### The strain along [111] under uniaxial stress needed for a given band gap of Mg3ZnO4 (Pm-3m)

To find the strain along [111] under uniaxial stress at which Mg3ZnO4 (Pm-3m) has a band gap of 4.25 eV within 0.01 eV, runs at several settings are calculated with HSE06@PBE in GPAW. Structural relaxation was done beforehand with PBEsol, a different method from that of the calculations themselves. Calculations are available only at -1.2, 0, +1.2 and +2.4 %.

The search begins at 0 %, which gives 4.21 eV. Too low so far. A second run at +1.2 % is needed to see which way to go, and it gives 4.15 eV. By a linear estimate from the last two runs, the target lies at about -0.8 %. The closest setting that can be used is -1.2 %, and it gives 4.25 eV. This meets the target of 4.25 eV within the tolerance, which ends the search.